Selection among crystals that contain magnesium by maximum zone-centre phonon frequency without LO shift

This search looks for a crystal with a maximum zone-centre phonon frequency without LO shift of 348 cm⁻¹, within 20 cm⁻¹, among 12 crystals that contain magnesium. Each candidate is calculated separately with PET-OMAD-S as implemented in UPET 0.3.1. Earlier calculations give the following values of mean nearest-neighbour distance for the candidates.

```json
[
  {"candidate": "MgO (P4_2/mnm)", "mean nearest-neighbour distance (Å)": 1.958},
  {"candidate": "MgZn2O3 (P3m1)", "mean nearest-neighbour distance (Å)": 1.970},
  {"candidate": "Mg6TeSe3S2 (C2)", "mean nearest-neighbour distance (Å)": 2.510},
  {"candidate": "MgTiS3 (R-3)", "mean nearest-neighbour distance (Å)": 2.407},
  {"candidate": "Mg3As2 (P-3m1)", "mean nearest-neighbour distance (Å)": 2.663},
  {"candidate": "MgF2 (fluorite)", "mean nearest-neighbour distance (Å)": 2.137},
  {"candidate": "LiMg (WC type)", "mean nearest-neighbour distance (Å)": 3.074},
  {"candidate": "MgTl (CsCl type)", "mean nearest-neighbour distance (Å)": 3.127},
  {"candidate": "MgZn2CdS4 (P3m1)", "mean nearest-neighbour distance (Å)": 2.362},
  {"candidate": "BaMg2 (P6_3/mmc)", "mean nearest-neighbour distance (Å)": 3.376},
  {"candidate": "MgSnPb3S5 (I4mm)", "mean nearest-neighbour distance (Å)": 2.697},
  {"candidate": "Mg3ZnGe2O8 (R-3m)", "mean nearest-neighbour distance (Å)": 1.870}
]
```

Earlier results for crystals that contain magnesium show that those with a larger mean nearest-neighbour distance mostly have a lower maximum zone-centre phonon frequency without LO shift. This guides the choice of candidates. Starting with MgSnPb3S5, the calculated maximum zone-centre phonon frequency without LO shift is 323 cm⁻¹. As the result lies below the target, Mg6TeSe3S2 is chosen next for its smaller mean nearest-neighbour distance of 2.510 Å. It yields 324 cm⁻¹. Since the value falls short of the target, the search moves to a smaller mean nearest-neighbour distance and takes MgTiS3 (2.407 Å). Its result is 351 cm⁻¹. This lies within the tolerance, which identifies this crystal as the one sought.